The task is to find the strain along [001] under uniaxial stress at which BaNaTiBiO6 (F-43m) has a mean nearest-neighbour distance of 2.1597 Å, to within 0.0009 Å. The calculations use PBE in GPAW 26.7.0. We can only run the calculation at the following settings: -2, -1, 0, +1 and +2 %.

The starting run at 0 % comes out at 2.1757 Å. The value so far is too high. Since stretching a crystal usually moves its atoms apart, the next run uses −2 %, which gives 2.1591 Å. That is within the tolerance, and the search ends here. Interpolated between the runs, exactly 2.1597 Å corresponds to about −1.93 %.